The task is to identify which of 11 crystals of three elements has a density of 4.78 g/cm³, within 0.30 g/cm³. The density is calculated for one candidate at a time with PET-OMat-S in UPET 0.3.1. The mean atomic mass of each candidate is already known and is listed below.

```
candidate     structure  mean atomic mass (u)
TiZnNi2         Heusler                  57.7
LiCoAs           P4/nmm                  46.9
CoSiGe     half-Heusler                  53.2
Ru4SiGe3             R3                  81.3
FeNi5Pt2         P4/mmm                  92.4
Al3InCu2           Fmm2                  53.8
GeSiC2              R3m                  31.2
Fe2CoPt            Cmcm                  91.4
Li4VO4              I-4                  15.9
SrPt2O6           P-31m                  63.8
HfTa3C4            Pmmm                  96.2
```

Previous results for crystals of three elements suggest that a higher mean atomic mass is mostly accompanied by a higher density. The next candidate is chosen on this basis. The first candidate is FeNi5Pt2, whose density comes out as 12.60 g/cm³. To lower the result, the next crystal has a lower mean atomic mass: GeSiC2, at 31.2 u. Its calculation gives 4.58 g/cm³. The search is therefore complete, with this crystal as the result after two runs.